Which of these 11 crystals that contain indium reaches a minimum direct gap of 4.4 eV, to within 0.2 eV? To find out, we run HSEsol calculations in VASP, one crystal after another. The geometries going into these calculations come from a prior relaxation with PBEsol.

The table below lists the mean atomic mass of each candidate, which is already known.

| candidate | structure | mean atomic mass (u) |
|---|---|---|
| AlInO3 | P6_3/mmc | 38 |
| Al3In2As2P3 | R3m | 55 |
| AlGaInSb3 | P3m1 | 96 |
| LaInO3 | R-3c | 60 |
| In2O3 | P-3m1 | 56 |
| GaIn2BiO6 | R3 | 60 |
| Ga3In2Sb5 | I-4m2 | 105 |
| Y3Sc2InN6 | P2/m | 46 |
| ScAlInN3 | P3m1 | 38 |
| GaInCu2Se4 | I-4 | 78 |
| VInC2 | R3m | 47 |

Previous results for crystals that contain indium show minimum direct gap mostly decreasing as mean atomic mass increases, so the candidates are chosen with that in mind.

We start with Al3In2As2P3, which gives 2.3 eV. Below target. Going to a lower mean atomic mass, we calculate AlInO3 (38 u) and get 4.3 eV. This crystal meets the target within the tolerance. The search took two runs in total.